# Target minimum direct gap in crystals of three elements

The task is to identify which of 11 crystals of three elements has a minimum direct gap within 0.20 eV of 0.93 eV, calculating the minimum direct gap with RPBE in VASP for one candidate at a time. The geometries come from a prior relaxation with PBEsol.

Already available is the mean atomic mass of every candidate, as shown below.

```
candidate  structure  mean atomic mass (u)
ScTaO4          P2/c                 48.32
MgGeO3          Cmcm                 28.99
GaBP2           P3m1                 35.62
SiGeO4          P2_1                 27.45
Pb2TeSe         R-3m                155.24
Ta3NbSe10         Pm                101.82
GaInN2          P3m1                 53.14
CdHgS2        Pmn2_1                 94.28
K2PtH6         Fm-3m                 31.04
SiSnS4            C2                 45.84
Pb5Se4S       I4/mmm                138.39
```

For crystals of three elements, earlier results indicate that the minimum direct gap is mostly smaller where the mean atomic mass is higher. The choice of candidates follows this trend.

The search begins with Pb2TeSe, which gives 0.57 eV. Too low. Next is Pb5Se4S, whose mean atomic mass is lower at 138.39 u. Result: 0.33 eV. Contrary to the rule of thumb, Pb5Se4S lies further from the target than the previous candidate. The mean atomic mass evidently does not decide the outcome alone, and the search goes on. To bring the value up, Ta3NbSe10 is chosen for its lower mean atomic mass of 101.82 u. It yields 0.82 eV. The search therefore ends: this is the crystal sought.